Among 14 crystals that contain potassium, we seek a crystal whose shear modulus equals 81 GPa to within 3 GPa. Candidates are calculated one after the other with SevenNet-0, using SevenNet. From earlier calculations, the formation energy of the candidates is as follows.

| candidate | structure | formation energy (eV/atom) |
|---|---|---|
| KP2 | cubic Laves | 0.0524 |
| K2LiAlF6 | Fm-3m | -3.2006 |
| K2Al2TeSO2 | Pmm2 | -1.5201 |
| KPb2 | cubic Laves | -0.1971 |
| K6IBrO2 | P4/mmm | -1.3586 |
| KYHf2O6 | P4/mmm | -3.2274 |
| K2CaH4 | I4/mmm | -0.3462 |
| K2MgH4 | I4/mmm | -0.2989 |
| K2TaNbO6 | P4/mmm | -2.5855 |
| K2Na3CuSb2 | R3m | -0.3766 |
| K2IBr | P4/mmm | -1.6768 |
| KNaGa2O4 | P1 | -1.7528 |
| KLaCd2O4 | P4/mmm | -1.7457 |
| KHf2BiO6 | P4/mmm | -2.6672 |

For crystals that contain potassium, previous calculations indicate that the shear modulus is mostly lower where the formation energy is higher. The candidates are selected on this basis. The search begins with KNaGa2O4. Its shear modulus is 49 GPa. Since the value is too low, the search moves to a lower formation energy and takes KHf2BiO6 (-2.6672 eV/atom), which yields 78 GPa. This crystal is therefore the one sought, and the search ends.